My goal was a volume per atom of 27.99 Å³ for Pb6TeSe2S3 (P4/mmm), within 0.06 Å³, by adjusting the pressure. I did the calculations in UPET 0.3.1 at the PET-OMAD-S level. I can't choose the setting freely. The runs can be done at 0, 0.5, 1 and 2 GPa and at no other values.

The first calculation was at 0 GPa. It came out at 28.10 Å³.
The value so far was too high. Since pressure lowers the volume per atom, I knew which side to go to, and the next run at 1 GPa gave 27.56 Å³.
Since the runs at 0 GPa and 1 GPa bracket the target, I went to 0.5 GPa in between and got 27.82 Å³.
I ended without a setting that works. 0 GPa and 0.5 GPa are adjacent settings whose results bracket 27.99 Å³, yet both miss the tolerance. 0 GPa comes closest at 28.10 Å³, and interpolating linearly puts the target near 0.20 GPa.